**Finding the strain along [010] under uniaxial stress at which Mo4Te6SeS (Pm) reaches a target band gap**

This section seeks the strain along [010] under uniaxial stress that brings the band gap of Mo4Te6SeS (Pm) to 0.292 eV, within 0.006 eV. The calculations are done with LDA in SIESTA. Prior to the calculations reported here, each structure was relaxed with r2SCAN+D3(BJ). Within this work, runs are possible at -1, -0.5, 0, +0.5 and +1 % and at no other settings.

At 0 %, the first run yields 0.320 eV. Since the value is too high and one run alone cannot show the direction, a second run follows at -1 %, giving 0.382 eV. Drawing a straight line through the last two results puts the target at about +0.45 %, so the next run is at +0.5 %, the nearest setting available. It gives 0.290 eV. This is within the tolerance, so the search ends here.